Finding the right pressure for a chosen density in In4SeS5 (C2)

Calculations with PBE, run in SIESTA, are used here to find the pressure that brings the density of In4SeS5 (C2) to 5.09 g/cm³ within 0.01 g/cm³. Runs are possible at 0, 1, 2 and 4 GPa, and at no other settings.

To begin with, a calculation at 2 GPa yields 4.96 g/cm³. It is well established that pressure raises the density. Given that the current value is too low, 4 GPa is the natural next choice, and it yields 5.09 g/cm³. With that, the target of 5.09 g/cm³ is met within the tolerance after two runs.